Screening of crystals of three elements for a specified maximum zone-centre phonon frequency without LO shift

Which of 12 crystals of three elements comes to a maximum zone-centre phonon frequency without LO shift of 348.4 cm⁻¹, within 30.0 cm⁻¹, was determined through successive PBEsol calculations in VASP 6.6.1, one candidate per run.

For each candidate, the mean nearest-neighbour distance had already been calculated. These values are as follows.

```
candidate                 mean nearest-neighbour distance (Å)
NaNbO3 (P4/mbm)                                         2.082
KGeI3 (cubic perovskite)                                3.135
NaAlTe2 (I-42d)                                         2.738
Si7SnC8 (F-43m)                                         1.902
Li8SnO6 (P6_3cm)                                        1.950
AlCuO2 (R3m)                                            1.824
AlNi2As (Pmc2_1)                                        2.337
K2MgO2 (Immm)                                           2.264
CsAg2Br3 (Cmcm)                                         2.824
ZrAlC2 (R-3m)                                           2.230
YPt2Sn (Heusler)                                        2.913
In2Ni3Ag (P-6m2)                                        2.569
```

For crystals of three elements, earlier calculations indicate that the maximum zone-centre phonon frequency without LO shift is mostly lower where the mean nearest-neighbour distance is larger. The search made use of this.

1. The search begins with Li8SnO6, which gives 698.5 cm⁻¹.
2. This is too high, so a crystal with a larger mean nearest-neighbour distance is taken next: In2Ni3Ag, with a mean nearest-neighbour distance of 2.569 Å. It gives 264.9 cm⁻¹.
3. From the last two results, a linear estimate points to a mean nearest-neighbour distance of about 2.450 Å. Among the crystals not yet calculated, AlNi2As lies nearest, at 2.337 Å, and gives 359.0 cm⁻¹.

This crystal is therefore the one that was sought, and the search ended there.